**Searching among crystals of space group I-4m2 that contain nitrogen for a prescribed formation energy**

Which of 15 crystals of space group I-4m2 that contain nitrogen has a formation energy of -0.3947 eV/atom, within 0.0500 eV/atom, is examined here with LDA in VASP, the formation energy being calculated for one candidate at a time.

For each candidate, the volume per atom obtained in earlier calculations is given in the table below.

<table>
<tr><th>candidate</th><th>volume per atom (Å³)</th></tr>
<tr><td>YSc2AlN4</td><td>11.2</td></tr>
<tr><td>GaB2PN2</td><td>9.4</td></tr>
<tr><td>YScAl2N4</td><td>10.6</td></tr>
<tr><td>Al2InAsN2</td><td>15.3</td></tr>
<tr><td>HfSeSN2</td><td>15.1</td></tr>
<tr><td>Al2BAsN2</td><td>11.7</td></tr>
<tr><td>Al2GaAsN2</td><td>13.8</td></tr>
<tr><td>Ga2InN3</td><td>12.3</td></tr>
<tr><td>Ti4CN</td><td>12.4</td></tr>
<tr><td>Hf4CN</td><td>15.3</td></tr>
<tr><td>Hf2Ti2CN</td><td>13.9</td></tr>
<tr><td>TiTaPN</td><td>12.7</td></tr>
<tr><td>AlIn6N7</td><td>14.3</td></tr>
<tr><td>ZrSeSN2</td><td>15.4</td></tr>
<tr><td>Cu2IN</td><td>18.7</td></tr>
</table>

Earlier results for crystals of space group I-4m2 that contain nitrogen show that those with a larger volume per atom mostly have a higher formation energy. This trend was used to guide the choice of candidates. Calculation of ZrSeSN2 as the first candidate yields -0.3364 eV/atom. The result lies above the target. Accordingly, HfSeSN2, whose volume per atom of 15.1 Å³ is smaller, is calculated next and gives -0.3722 eV/atom. This crystal meets the target within the tolerance and is thus the one being looked for.